**Biaxial strain in the (001) plane needed for a given density in Cd6Te3Se2S (Cm)**

Target for Cd6Te3Se2S (Cm): density of 5.45 g/cm³, tolerance 0.01 g/cm³. The setting varied is biaxial strain in the (001) plane. Calculations use PBE in Quantum ESPRESSO. Only -2.25, -1.5, -0.75 and 0 % are open for calculation.

The first calculation, at 0 %, returns 5.34 g/cm³. As stretching a crystal usually lowers its density, a value that is too low calls for a step toward -1.5 %. That run gives 5.41 g/cm³.

The last two runs put the target at about -2.36 % on a straight line. The closest setting, -2.25 %, gives 5.45 g/cm³. Close enough to the target of 5.45 g/cm³. Search finished.